This run series determines the biaxial strain in the (001) plane at which the strain normal to the plane of CuAg4PdSn2 (Pm) reaches 1.12 %, within 0.20 %. Each run is a PBEsol calculation in the unnamed code. Calculations are restricted to the settings -1.5, -0.75, +0.75 and +1.5 %.

The first run is at +1.5 %. It gives -1.60 %. The current value is too low. It is known that a crystal that is stretched in a plane usually gets thinner across it. The search therefore moves to +0.75 %, which gives -0.86 %.

A straight line through the last two runs reaches the target at about -1.26 %. The nearest available setting is -1.5 %. The run at -1.5 % gives 2.21 %. A linear estimate from the last two runs puts the target near -0.70 %. The closest setting that can be used is -0.75 %. It gives 0.99 %. This value, 0.99 % at -0.75 %, lies within the tolerance. The search is complete after four runs.

Each run of the workflow has one row in the table below. The rows keep the order of the runs.

```
strain (%)  normal strain (%)
1.5                     -1.60
0.75                    -0.86
-1.5                     2.21
-0.75                    0.99
```